To find a crystal among 15 crystals of space group Cm whose formation energy is −2.636 eV/atom, within 0.100 eV/atom, we run PBEsol calculations in ABINIT for one candidate at a time.

For each candidate the volume per atom is already known from earlier calculations. These values are collected below.

| candidate | volume per atom (Å³) |
|---|---|
| Al2GaSbP2 | 22.880 |
| KPH2SeO3 | 14.771 |
| Cs3RbSe6 | 35.441 |
| Ti4Nb4C5 | 12.559 |
| Ba2Mg4Bi3As | 31.685 |
| Sc2GaInO6 | 11.883 |
| ZrHfTi2O8 | 12.605 |
| GeSnSe2 | 23.984 |
| GeSnTe2 | 28.584 |
| Ga2In2SbAsP2 | 25.477 |
| ScAlGaInO6 | 11.770 |
| BaSrTi2O6 | 12.232 |
| KPH2SO3 | 14.175 |
| GeSnS2 | 21.476 |
| Ga4Sb2AsP | 24.728 |

The choice is guided by a trend seen in earlier results for crystals of space group Cm: a larger volume per atom mostly comes with a higher formation energy.

We begin with Cs3RbSe6, which gives −0.819 eV/atom. The value lies above the target, so the next candidate should have a smaller volume per atom. We choose Al2GaSbP2 (22.880 Å³) and obtain −0.339 eV/atom. With Al2GaSbP2 the result moved away from the target, so the volume per atom does not account for everything. Since the result is too high, we move to ScAlGaInO6, whose volume per atom of 11.770 Å³ is smaller. Its result is −2.540 eV/atom. That settles the search: this crystal is the one that was looked for.